A crystal with the target ionisation energy among films that contain iodine

The aim of this search is an ionisation energy of 5.401 eV within 0.090 eV among 9 films that contain iodine. The ionisation energy of each candidate was calculated individually with HSE06@PBE in GPAW 26.7.0. The crystal structures had been relaxed with PBE before these calculations.

From earlier calculations, I have the following values of band gap for the candidates.

<table>
<tr><th>candidate</th><th>crystal structure</th><th>film</th><th>band gap (eV)</th></tr>
<tr><td>SrI2(100)</td><td>Pnma</td><td>18.9 Å</td><td>4.748</td></tr>
<tr><td>CsTlICl(110)</td><td>P4mm</td><td>3.5 Å</td><td>3.631</td></tr>
<tr><td>Ba6SiGeI4(010)</td><td>Fdd2</td><td>7.1 Å</td><td>0.969</td></tr>
<tr><td>CsI(110)</td><td>rock salt</td><td>16.7 Å</td><td>4.330</td></tr>
<tr><td>KNa2I3(001)</td><td>–</td><td>11 Å, Na at the surface</td><td>4.236</td></tr>
<tr><td>CsRbI2(11-20)</td><td>R-3m</td><td>13.5 Å</td><td>4.263</td></tr>
<tr><td>Mg2AsI(11-20)</td><td>R3m</td><td>11.2 Å</td><td>1.927</td></tr>
<tr><td>Cs2KI3(001)</td><td>–</td><td>11 Å, Cs at the surface</td><td>4.677</td></tr>
<tr><td>Li4IN(11-20)</td><td>R-3m</td><td>5.8 Å</td><td>2.690</td></tr>
</table>

For films that contain iodine, earlier calculations show that the ionisation energy mostly rises with the band gap: a larger band gap usually comes with a higher ionisation energy. This guided my choice. For the first candidate, Ba6SiGeI4(010), the calculation gives 2.802 eV. The value is below the target. Moving to a larger band gap, I calculated CsTlICl(110), whose band gap is 3.631 eV, and found 5.457 eV. The search therefore ends here, with this crystal as the one sought.